**Tuning the mean nearest-neighbour distance of HfSiC2 (P6_3mc) by biaxial strain in the (0001) plane**

We ask at which biaxial strain in the (0001) plane the mean nearest-neighbour distance of HfSiC2 (P6_3mc) reaches 1.9754 Å, within 0.0007 Å, and answer with PBE calculations in GPAW 26.7.0. Runs are available at -0.8, 0, +0.8 and +1.6 % and at no other setting.

We start at 0 % and obtain 1.9801 Å.

The value so far is too high. Since stretching a crystal usually moves its atoms apart, the search moves to -0.8 %, which gives 1.9753 Å. With this the search reaches 1.9754 Å within the tolerance and stops.